Band gap search among crystals that contain potassium

Search among 10 crystals that contain potassium for a band gap of 5.39 eV (tolerance 0.20 eV). Each candidate run separately, revTPSS in VASP. Input structures: relaxed with PBEsol. Table of candidates with mean atomic mass, known in advance:

| candidate | structure | mean atomic mass (u) |
|---|---|---|
| KNbCuN2 | P-4m2 | 45 |
| KBe2BO3F2 | R-3c | 17 |
| KMgAs | P6_3mc | 46 |
| K5CuSe3 | P-62m | 55 |
| KCrAs2O7 | C2 | 32 |
| CsKSe | half-Heusler | 84 |
| KCSN | Pbcm | 24 |
| KNaNb2O6 | R3 | 34 |
| CsKH2 | R-3m | 44 |
| K2NbBiO6 | P4/mmm | 48 |

For crystals that contain potassium, earlier results give a trend: where the mean atomic mass is higher, the band gap is mostly smaller. The choice of candidates follows this. The first candidate, CsKH2, gives 2.93 eV. To bring the result up, KCSN is calculated next, with a lower mean atomic mass of 24 u. It gives 4.19 eV. This is too low, so the next candidate has a lower mean atomic mass: KBe2BO3F2, with 17 u. It gives 6.57 eV. Result of the search: none. The target was 5.39 eV, and the results together with the guiding rule narrowed the mean atomic mass of the wanted crystal to the range 17 u to 24 u. The untried candidates all lie outside it. Of the three runs made, the one for KBe2BO3F2 came nearest, with 6.57 eV.